**Adjustment of the biaxial strain in the (001) plane for a chosen density of Nb2Cr2CN (P4mm)**

This section determines the biaxial strain in the (001) plane at which Nb2Cr2CN (P4mm) has a density of 7.772 g/cm³, to within 0.020 g/cm³, using r2SCAN calculations in VASP. I could run the calculations only at the following settings: -2.25, -1.5, -0.75 and 0 %.

The first run, at 0 %, gave 7.743 g/cm³. The last result was too low, and because stretching a crystal usually lowers its density, the following run used -1.5 %. It returned 7.907 g/cm³. With the target bracketed by -1.5 % and 0 %, I chose -0.75 %, which lies in between, and obtained 7.824 g/cm³. This search found no suitable setting. For the neighbouring settings -0.75 % and 0 %, the results lie on either side of 7.772 g/cm³, each outside the tolerance. I take 0 %, at 7.743 g/cm³, as the closest, and linear interpolation suggests about -0.27 %.